## Minimum direct gap across crystals that contain sodium: locating a match

Task: among 8 crystals that contain sodium, find one with a minimum direct gap of 4.173 eV, within 0.100 eV. The minimum direct gap is calculated one candidate at a time with HSE06 in VASP 6.6.1. All crystals were relaxed with r2SCAN first.

For all candidates, the mean atomic mass is available beforehand:

```
candidate	structure	mean atomic mass (u)
NaCu2SbS4	I-42m	50.01
Rb2NaRhF6	Fm-3m	41.08
NaMg2AlTe4	I-42m	76.12
NaSrAs	half-Heusler	61.84
NaPCO	R3m	20.49
Na3GaF6	Fm-3m	25.27
NaTi2BiO6	C2/m	42.37
NaCdSb	P4/nmm	85.72
```

Among crystals that contain sodium, those with a higher mean atomic mass mostly have a smaller minimum direct gap, according to earlier results. The choice follows that.

First up: NaCu2SbS4. Result: 1.416 eV.

The last result is below the target, so the search moves to a lower mean atomic mass. NaPCO, with 20.49 u, gives 4.104 eV.

This is the crystal that was looked for.